This part looks for the shear strain between [100] and [010] that gives SiGe4Sn (C2) a band gap of 0.50 eV, within 0.02 eV. All runs use mBJ in VASP. For the structures, we relied on a prior relaxation with PBEsol. Calculations are only available at the following settings: 0, +1.8, +3.6 and +5.4 %.

Our first run is at 0 % and gives 0.71 eV.
A first run at the outermost setting gave a value that was too high. The only way to go from there is toward the other end, so we tried +3.6 % next and got 0.50 eV.
This is close enough to the target of 0.50 eV, and the search ends after two runs.